For SnO2 (rutile), I look for the biaxial strain in the (100) plane that brings the band gap to 1.227 eV, with a tolerance of 0.020 eV. Each run is a PBEsol calculation in Quantum ESPRESSO 7.5. For this question, I am limited to -2.25, -1.5, -0.75 and 0 %.

I begin at 0 %, which gives 0.918 eV.

The first run sat at one end of the available settings and fell short. That leaves me settings on one side only. The next is −1.5 %, and it gives 1.112 eV.

The linear estimate from the last two runs puts the target at about −2.39 %. The nearest setting I can use is −2.25 %, and there I get 1.239 eV.

With this I have reached 1.227 eV within the tolerance, after three runs in all.